This search looks for the pressure that brings the volume per atom of PbS (rock salt) to 24.3 Å³ within 0.1 Å³, using VASP with rSCAN. Calculations are possible at 0, 1.5, 3 and 6 GPa, and at no other settings.

Running at 1.5 GPa first, we obtain 25.7 Å³. So far the value is too high, and pressure lowers the volume per atom. That points to 3 GPa as the next setting, and it gives 25.2 Å³. From the last two runs, a linear estimate lands at about 5.7 GPa. The closest setting we have is 6 GPa. There the value is 24.3 Å³. The result falls within the tolerance, which completes the search.